The question is at which biaxial strain in the (001) plane the volume per atom of SrTiO3 (cubic perovskite) reaches 12.58 Å³, within 0.04 Å³. I answered it with PBE calculations in CP2K. Runs are limited to -1, 0, +1 and +2 %, and no other settings are available.

The first run, at 0 %, gives 12.31 Å³. As the value is too low and stretching a crystal usually gives it more volume, the search shifts to +1 %. That run gave 12.48 Å³.

Drawing a straight line through the last two results puts the target at roughly +1.6 %. The closest available setting, +2 %, gives 12.66 Å³. The target of 12.58 Å³ falls between the results for +1 % and +2 %, two neighbouring settings, yet neither one is close enough. +2 % comes nearest at 12.66 Å³. Interpolating linearly between them puts the target at roughly +1.6 %.

All of the runs mentioned so far are collected here, oldest first:

```
strain (%)  volume per atom (Å³)
0                          12.31
1                          12.48
2                          12.66
```